# A chosen maximum zone-centre phonon frequency without LO shift for TaP (I4_1md), reached by varying the pressure

We look for the pressure that brings the maximum zone-centre phonon frequency without LO shift of TaP (I4_1md) to 409.00 cm⁻¹ (tolerance 2.00 cm⁻¹), calculating with PET-OMAD-S in UPET. The available settings are 0, 2, 4 and 8 GPa, and no others.

We start at 0 GPa and get 394.55 cm⁻¹. Too low on the first run, at the edge of the range. Only one direction is left to search. With 4 GPa, the result is 404.37 cm⁻¹.

Closer, but not there yet. We continue to 8 GPa and get 413.86 cm⁻¹. Between 4 GPa and 8 GPa there are no other settings, and the target of 409.00 cm⁻¹ lies between their results. Neither result is within the tolerance, so no setting fits. The best we have is 4 GPa, giving 404.37 cm⁻¹. A linear estimate places the target near 6.0 GPa.

The table below lists every run so far, earliest first.

```
pressure (GPa)  max. phonon at Γ, no LO shift (cm⁻¹)
0                                             394.55
4                                             404.37
8                                             413.86
```